# On the choice of share of Sn replaced by Pb for a specified longitudinal speed of sound in Si4Ge3Sn4C5 (Pm)

For Si4Ge3Sn4C5 (Pm), the share of Sn replaced by Pb is sought at which the longitudinal speed of sound equals 3.75 km/s within a tolerance of 0.06 km/s. The calculations use MACE-MPA-0 in MACE. At settings other than 25, 50, 75 and 100 %, no runs could be done.

The search begins at 50 %, where the result is 4.42 km/s. The value lies above the target. To establish the direction of change, a further run is made at 100 %, which yields 3.71 km/s. The result therefore agrees with the target of 3.75 km/s within the tolerance, and no further run is needed.